Looking for the biaxial strain in its plane that gives CdI2 (single layer) a film height of 3.41 Å (within 0.01 Å). Using PBE in VASP. Settings are limited to 0, +1, +2 and +4 %. Other values cannot be run.

At +4 % the value is 3.30 Å.
Too low at the first run, which sat at the edge of the settings. So we can only go one way. The next run uses +1 %. Result: 3.41 Å.
Close enough to 3.41 Å. Search done after two runs.